This search targets an ionisation energy of 5.940 eV (within 0.200 eV) among 12 single layers. I calculate candidates one by one with HSE06 in VASP. The geometries come from an earlier relaxation with PBEsol, not from the method used for the properties.

For each candidate, earlier calculations provide the band gap, which I list below.

| candidate | band gap (eV) |
|---|---|
| BiSb3Te3Se3 | 0.6 |
| AlClO | 7.5 |
| Mg3Br5Cl | 6.2 |
| Zr3TiSe8 | 0.6 |
| Mg3BrCl5 | 7.0 |
| GeS | 1.8 |
| GeSnBi4Se8 | 0.9 |
| CaCdCl4 | 5.7 |
| ZnCdF4 | 6.3 |
| ScBiTe2Se | 1.3 |
| Sn4TeSe3 | 1.0 |
| ZnGa2S4 | 2.4 |

Earlier results for single layers show that those with a larger band gap mostly have a higher ionisation energy. I use this trend to guide the choice of the next candidate.

1. For the first candidate, ScBiTe2Se, the calculation gives 5.676 eV.
2. Since the value is too low, the next candidate should have a larger band gap. I take ZnGa2S4 (2.4 eV), which yields 5.847 eV.

I therefore take this crystal as the one I was looking for, since its result meets the target within the tolerance. In total I made two runs.